Identifying a crystal of specified ionisation energy among sheets that contain hafnium

The task is to identify which of 11 sheets that contain hafnium has an ionisation energy of 5.5 eV, within 0.1 eV. The ionisation energy is calculated with PBE+D3(BJ) in the unnamed code, one candidate at a time. The mean nearest-neighbour distance of each candidate is known from earlier calculations and is listed below.

| candidate | form | mean nearest-neighbour distance (Å) |
|---|---|---|
| Hf3TiSe8 | single layer | 2.626 |
| ZrHf2TiS8 | 2 layers | 2.495 |
| Hf4PtSe2S8 | single layer | 2.516 |
| HfSn2SeS5 | single layer | 2.569 |
| ZrHf2S6 | 2 layers | 2.544 |
| Zr3HfSe8 | 2 layers | 2.679 |
| Hf3SeS5 | 2 layers | 2.549 |
| ZrHfS4 | single layer | 2.548 |
| ZrHf2Se6 | single layer | 2.677 |
| Hf3Se2S4 | single layer | 2.566 |
| Hf4Se3S5 | single layer | 2.574 |

In earlier results for sheets that contain hafnium, the crystals with a larger mean nearest-neighbour distance mostly have a lower ionisation energy. The search makes use of this.

The first candidate is ZrHfS4, with a calculated ionisation energy of 6.4 eV.

Since the result is too high, the search moves to a larger mean nearest-neighbour distance. The candidate Zr3HfSe8, whose mean nearest-neighbour distance is 2.679 Å, gives 5.5 eV.

Zr3HfSe8 meets the target with 5.5 eV, after two runs.